The question was at which pressure the lattice parameter c of RbIn6Ag4 (P-6m2) reached 4.46 Å, within 0.01 Å. It was answered with PBEsol calculations in GPAW. Runs were available for 0, 2, 4 and 8 GPa, and only for these.

At 0 GPa, the starting point, the result was 4.51 Å. 4 GPa was run next and gave 4.42 Å. It lay on the side indicated by physics, since pressure usually shortens the lattice parameters and the value so far had been too high.

The straight line through the last two points crossed the target at about 2.2 GPa. At 2 GPa, the nearest setting, the result was 4.46 Å. This was within the tolerance, and the search ended after three runs.